Selecting from crystals that contain gallium by effective electron mass

We look among 11 crystals that contain gallium for one with an effective electron mass of 0.183 mₑ, within 0.020 mₑ. The candidates are calculated one after the other with PBEsol, using VASP. Each candidate's band gap, known from earlier work of this kind, is given in the table that follows.

```json
[
  {"candidate": "Cs4Li2GaInCl12", "structure": "I4/mmm", "band gap (eV)": 0.91},
  {"candidate": "Ga3AlAs4", "structure": "R3m", "band gap (eV)": 0.64},
  {"candidate": "Ga4As3P", "structure": "R3m", "band gap (eV)": 0.68},
  {"candidate": "AlGaO3", "structure": "Pmn2_1", "band gap (eV)": 2.50},
  {"candidate": "AlGa2P2N", "structure": "I-4m2", "band gap (eV)": 0.62},
  {"candidate": "LuAlGa2Se6", "structure": "R3", "band gap (eV)": 0.52},
  {"candidate": "ZnGa2Te2Se2", "structure": "C2", "band gap (eV)": 0.80},
  {"candidate": "AlGaBi2O6", "structure": "R3", "band gap (eV)": 2.91},
  {"candidate": "YGaIn2N4", "structure": "P3m1", "band gap (eV)": 0.43},
  {"candidate": "Li4Al3GaC4", "structure": "P-43m", "band gap (eV)": 0.96},
  {"candidate": "ScGa2InO6", "structure": "P3m1", "band gap (eV)": 1.95}
]
```

Earlier results for crystals that contain gallium show that those with a larger band gap mostly have a larger effective electron mass. This guides the choice of the next candidate.

The first candidate is Ga3AlAs4, whose effective electron mass comes out as 0.042 mₑ.

The result is below the target. We therefore move to a larger band gap and take Li4Al3GaC4 (0.96 eV), which gives 0.345 mₑ.

The last two results, taken on a straight line, point to a band gap of about 0.79 eV. We therefore take ZnGa2Te2Se2, whose band gap of 0.80 eV is nearest, and obtain 0.192 mₑ.

So ZnGa2Te2Se2 is the crystal sought, with a value of 0.192 mₑ against 0.183 mₑ, found after three runs in all.